# Finding the biaxial strain in the (100) plane that gives Ti2Nb2VN5 (I4mm) the mean nearest-neighbour distance we want

For Ti2Nb2VN5 (I4mm), we look for the biaxial strain in the (100) plane that brings the mean nearest-neighbour distance to 2.1237 Å, within 0.0010 Å. Each run uses PET-OMat-S in UPET. Here the calculations cover -2, -1, 0, +1 and +2 % and no other settings.

At 0 %, our first calculation gives 2.1153 Å. Right now we are too low. Here the physics helps: stretching a crystal usually moves its atoms apart. That points us to +2 %, which gives 2.1244 Å. Close enough: the result sits within the tolerance, so the search ends here. We can interpolate between the runs to find where exactly 2.1237 Å falls: at about +1.85 %.